## Target formation energy within a set of crystals that contain zirconium

Among 10 crystals that contain zirconium, one is sought whose formation energy equals −1.7029 eV/atom to within 0.1000 eV/atom. Calculations with PBEsol in Quantum ESPRESSO are made for a single candidate at a time.

The search is guided by the mean atomic mass, which is already known for all candidates:

\begin{tabular}{lrr}
\hline
candidate & structure & mean atomic mass (u) \\
\hline
ZrHf2CN2 & C2 & 81.37 \\
ZrHf & WC type & 134.86 \\
ZrTaSi2 & P2\_1/m & 82.09 \\
Zr4Si7Ge & C2 & 52.84 \\
BaZrPt4 & F-43m & 168.15 \\
Zr3Cu4Pb2 & P-62m & 104.70 \\
Sr2ZrPbO6 & P4/mmm & 56.97 \\
Zr2SiGeO8 & I-4 & 34.26 \\
ZrWMoO8 & Cm & 45.36 \\
ZrHfTi2O8 & P2 & 41.12 \\
\hline
\end{tabular}

Among crystals that contain zirconium, a higher mean atomic mass has mostly gone with a higher formation energy in earlier results. This trend is used to choose which candidate to try. The first candidate is ZrHfTi2O8, whose formation energy comes out at −3.3374 eV/atom. This is too low, so a crystal with a higher mean atomic mass comes next: Zr3Cu4Pb2, whose mean atomic mass is 104.70 u. It gives −0.1315 eV/atom. Drawing a straight line through the two latest results gives a mean atomic mass of about 73.54 u. ZrHf2CN2, with 81.37 u, is the nearest of those remaining and gives −1.6869 eV/atom. This is the crystal that was sought, and the search ends here.